For GaCo (CsCl type), the question is which biaxial strain in the (111) plane gives a strain normal to the plane of -0.44 % within 0.10 %. Each run is an r2SCAN+rVV10 calculation in the unnamed plane-wave code. Calculations are available only at -1.5, -0.75, +0.75 and +1.5 %.

First run: -0.75 %, giving 0.52 %.

The current result is too high, and a crystal that is stretched in a plane usually gets thinner across it. The search therefore moves to +0.75 %. This gives -0.47 %.

The run at +0.75 % gives -0.47 %, which meets the target of -0.44 %.

The runs, interpolated, place exactly -0.44 % near +0.705 %.